TiSiC2 (P6_3mc): the biaxial strain in the (0001) plane required for a prescribed minimum direct gap

To determine at which biaxial strain in the (0001) plane the minimum direct gap of TiSiC2 (P6_3mc) comes to 1.018 eV (within 0.010 eV), we performed a series of WC calculations with Quantum ESPRESSO. The crystal structures used in these calculations had previously been relaxed at the PBE level. Runs can be carried out only at -2, -1, 0, +1 and +2 %, with no intermediate settings.

We began at 0 %, which yields 0.989 eV. As the value falls short of the target and one run alone gives no indication of direction, we tried +2 % next and obtained 1.064 eV. From a straight line through the last two points, the target should lie at roughly +0.8 %. The run at +1 %, the nearest setting available, yields 1.043 eV. The target of 1.018 eV lies between the results for the neighbouring settings 0 % and +1 %, but neither result is within the tolerance. The closer of the two is +1 %, with 1.043 eV, and a straight line between the two results reaches the target at about +0.5 %.